At what pressure does WMoO5 (I4mm) reach a density of 4.894 g/cm³, to within 0.070 g/cm³? Calculations with PBE in VASP answer this. The runs are restricted to 0, 5, 10, 15 and 20 GPa. No other settings can be used.

The search begins with a run at 0 GPa, giving 4.741 g/cm³. As pressure raises the density, and the result so far is too low, 10 GPa is tried next. It yields 5.135 g/cm³. On a straight line through the two most recent points, the target would be met at about 3.9 GPa. The closest available setting, 5 GPa, gives 4.930 g/cm³. That is close enough to the target of 4.894 g/cm³, and the search stops after three runs.